**NbN (WC type): setting density by biaxial strain in the (0001) plane**

This search looks for the biaxial strain in the (0001) plane at which the density of NbN (WC type) comes to 8.409 g/cm³, to within 0.010 g/cm³. MACE-MPA-0 calculations, run in MACE. Runs are possible only at -2.4, -1.6, -0.8 and 0 %.

Run 1: -1.6 %, result 8.314 g/cm³. Current result: too low. Because stretching a crystal usually lowers its density, -2.4 % is the setting to try next. The run gives 8.408 g/cm³. This is within tolerance of the target, so the search ends.